### Finding the biaxial strain in its plane that gives WSeS (single layer) a wanted minimum direct gap

We look for the biaxial strain in its plane that brings the minimum direct gap of WSeS (single layer) to 1.66 eV, allowing a deviation of 0.03 eV. The runs are PBEsol calculations carried out in FLEUR MaX-R8.1. Calculations are available only at -2.4, -1.2, 0, +1.2 and +2.4 %, so the answer has to be chosen from among these settings.

We begin at 0 % and obtain 1.83 eV. That lies above the target. To learn which way to move, we add a run at +1.2 %, which gives 1.67 eV. This meets the target of 1.66 eV within the tolerance, which ends the search.